The aim was to find the strain along [0001] under uniaxial stress at which the volume per atom of Cd2TeSe (R-3m) reached 24.737 Å³, within 0.020 Å³. This was answered with PBEsol calculations in VASP. The set of settings was fixed in advance at -1.2, 0, +1.2 and +2.4 %, so runs could be made at these values only.

The search began at -1.2 %, which gave 24.603 Å³.

Because stretching a crystal usually gives it more volume and the value so far was too low, the setting 0 % was tried next. It gave 24.690 Å³.

A straight line through the last two runs reached the target at about +0.6 %. The nearest setting available, +1.2 %, gave 24.780 Å³.

The search stopped here with no setting inside the tolerance. The target, 24.737 Å³, lay between the results of the adjacent settings 0 % and +1.2 %, and neither was within the tolerance. Of the two, +1.2 % was closer, with 24.780 Å³. A straight line between the results met the target at about +0.6 %.

The table below records every run in the order in which it was carried out.

\begin{tabular}{lr}
\hline
strain (\%) & volume per atom (Å³) \\
\hline
-1.2 & 24.603 \\
0 & 24.690 \\
1.2 & 24.780 \\
\hline
\end{tabular}